## Finding the right biaxial strain in the (001) plane for a target in-plane stress of HfNi4Sn (F-43m)

We want to find the biaxial strain in the (001) plane at which HfNi4Sn (F-43m) has an in-plane stress of -5.1 GPa, to within 0.5 GPa. The calculations use PBEsol in VASP 6.6.1. Keep in mind that the runs are limited to -2, -1, +1 and +2 %.

A first run at -1 % comes out at -2.6 GPa.
We are too high at the moment. Recall that more stretching needs more tensile stress. Following that, we try -2 % next, which gives -5.4 GPa.
This is within the tolerance, and no further runs are needed.
An interpolation between the runs puts the exact -5.1 GPa at about -1.89 %.